The biaxial strain in the (0001) plane at which the minimum direct gap of Si3Ge3N8 (P-6) reaches 4.85 eV, within 0.05 eV, was determined by calculations with HSE06@PBE in GPAW 26.7.0. All structures used here had first been relaxed with PBEsol. No runs can be made at settings other than -3, -1.5, 0, +1.5 and +3 %.

The search was started at +3 %, where 3.96 eV was obtained. Since the first run already used an extreme setting and its value came out too low, the search could only continue in one direction. The next run was made at 0 %, which gave 4.76 eV. The step brought the value closer, but not close enough, so -3 % was tried next, further in the same direction. It gave 5.03 eV. A straight line through the last two results gives about -1.0 % for the target. The nearest available setting is -1.5 %, which gave 4.99 eV. The target of 4.85 eV could not be met within the tolerance. It falls between the results for -1.5 % and 0 %, two neighbouring settings, and of these 0 % is closer, with 4.76 eV. Interpolating linearly between the two results places the target at about -0.6 %.